Question: at which biaxial strain in the (001) plane does the minimum direct gap of CdHgSeS (Ima2) reach 0.204 eV, within 0.006 eV? Calculations with r2SCAN in VASP answer it. Runs are possible only at 0, +1, +2 and +3 %.

At +3 %, the first result is 0.160 eV. The first run uses the setting at one end of the range and gives a value that is too low. Only settings on one side remain, so +2 % comes next. It gives 0.208 eV. This lies within the tolerance, so the search ends after two runs. Between the runs, an interpolation puts exactly 0.204 eV at about +2.08 %.